We have 14 crystals of two elements to choose from. We want one with a density of 2.901 g/cm³, give or take 0.200 g/cm³. Each candidate is calculated in turn with r2SCAN+D4 in VASP 6.6.1.

We do not need to calculate the mean atomic mass. It is known for all candidates:

```
candidate	structure	mean atomic mass (u)
LiCl	wurtzite	21.20
KH	rock salt	20.05
GaSb	wurtzite	95.74
Ga2Au	antifluorite	112.14
CdSb	Pbca	117.09
TeCl2	rutile	66.17
SiC	Pmma	20.05
NaF	rock salt	20.99
MgI2	R-3m	92.70
Al2Au	antifluorite	83.64
MgCl2	P-4m2	31.74
HgI	I4/mmm	163.75
InSb	zinc blende	118.29
BaIn4	I4/mmm	119.32
```

Among crystals of two elements, a higher mean atomic mass mostly goes with a higher density, according to earlier results. That helps us pick the next candidate. We start with MgI2. The result is 4.415 g/cm³. This is too high, so we go to a crystal with a lower mean atomic mass. That is TeCl2, with 66.17 u. Its result is 2.784 g/cm³. That is close enough to 2.901 g/cm³. This crystal is the one we wanted.